The task: find the share of P replaced by C that gives TaNbP2 (Pmm2) a mean nearest-neighbour distance of 2.2511 Å, within 0.0020 Å. We calculate with PBEsol in SIESTA. We restrict the search to the settings we can compute, which are 0, 12.5, 62.5, 87.5 and 100 %.

We begin with 12.5 %. This gives 2.4394 Å. Too high. To find the direction we need a second point. At 0 % the result is 2.5206 Å. A straight line through the last two runs reaches the target at about 41 %. The nearest available setting is 62.5 %. It gives 2.2908 Å. We are closer but not there. So we continue to 87.5 % and get 2.2564 Å. The direction is right, the step too short. At 100 % the result is 2.2517 Å. The result is within the tolerance, so no further run is needed.